This search looks for the share of In replaced by Al at which the mean nearest-neighbour distance of GaIn3O6 (R3) comes to 2.0061 Å, to within 0.0100 Å. PBEsol calculations, run in the unnamed code. We can compute at 0, 33.3, 66.7 and 100 %, and at no setting in between.

The starting run, at 33.3 %, yields 1.9761 Å.

Below target. One run does not show which way to go, so 66.7 % is tried next: 1.9099 Å.

The result moved away from the target, so 0 %, on the other side, is next: 2.0476 Å.

Result of the search: no setting fits. The neighbours 0 % and 33.3 % bracket 2.0061 Å, but both lie outside the tolerance. Closest is 33.3 % with 1.9761 Å. A straight line through both results crosses 2.0061 Å at roughly 19 %.